For ZrTi (CsCl type), the pressure is sought at which the Fermi velocity equals 3.222 ×10⁵ m/s, within 0.050 ×10⁵ m/s. Calculations with rSCAN, carried out in VASP, provide the answer. It should be understood that results can be obtained solely at 0, 5, 10 and 15 GPa.

At 0 GPa, the starting point, the result is 3.133 ×10⁵ m/s. A value that is too low at the extreme setting used first confines the search to one side. Accordingly, the next run is made at 10 GPa and gives 3.600 ×10⁵ m/s. The target is bracketed by the runs at 0 GPa and 10 GPa. A run at the intermediate setting 5 GPa yields 3.384 ×10⁵ m/s. Between the adjacent settings 0 GPa and 5 GPa the result passes the target of 3.222 ×10⁵ m/s, yet neither falls within the tolerance. Interpolating linearly gives about 1.8 GPa as the point where the target would be reached. Of the two, 0 GPa comes closest, at 3.133 ×10⁵ m/s.